What biaxial strain in the (110) plane gives K2TaCl6 (Fm-3m) a volume per atom of 25.48 Å³, within 0.03 Å³? PBEsol calculations in GPAW 26.7.0 provide the answer. Calculations are available only at -1, -0.5, 0, +0.5 and +1 %.

The first result, at 0 %, is 25.72 Å³.

The value so far is too high. Since stretching a crystal usually gives it more volume, the next setting is -0.5 %, which gives 25.55 Å³.

The target is still further on, so -1 % comes next. It gives 25.39 Å³.

No setting meets the target of 25.48 Å³. It lies between the results for -1 % and -0.5 %, and the closer of these is -0.5 % with 25.55 Å³. Linear interpolation places the target near -0.72 %.